Dependence of the minimum direct gap of Ti2SnPb3O9 (P4mm) on biaxial strain in the (001) plane

Calculations with r2SCAN in VASP are used to determine the biaxial strain in the (001) plane at which Ti2SnPb3O9 (P4mm) has a minimum direct gap of 3.05 eV, within 0.02 eV. Because the runs were restricted to -2.4, -1.6, -0.8 and 0 %, intermediate settings are not considered here.

For the first run, at 0 %, the value obtained is 2.47 eV. Because the opening run at the extreme end of the range already produced a value below the target, the search could move in one direction only. At -1.6 % the result was 2.99 eV. Although the last step went the right way, it fell short, so the next run is made further on at -2.4 %. It yields 3.04 eV. The result is close enough to the target value of 3.05 eV, so the search ends after three runs.